Which of 10 crystals of three elements has a shear modulus of 21.7 GPa, within 0.6 GPa? We calculate shear modulus for one candidate at a time, at the Stillinger-Weber level with LAMMPS 22 Jul 2025. Earlier calculations give the volume per atom of each candidate, as listed below.

```
candidate,structure,volume per atom (Å³)
CdZnS2,P3m1,22.2
Cd6Se5S,P31m,27.2
Zn3Cd5Te8,Cm,31.8
Cd6Te5Se,Cm,32.9
Hg3SeS2,Cm,26.1
Zn2TeSe,Pm,25.6
Zn5Te4Se,R3m,27.2
ZnCd2Te3,Imm2,32.0
Zn2SeS,R3m,21.4
CdHgS2,Pmn2_1,25.0
```

Within crystals of three elements, previous results link a larger volume per atom mostly to a lower shear modulus. The next candidate is chosen with this in mind. For Cd6Se5S, the first candidate, the calculated shear modulus is 32.8 GPa. Next is Cd6Te5Se, whose volume per atom of 32.9 Å³ is larger. Its result is 21.3 GPa. This identifies the crystal sought, which concludes the search.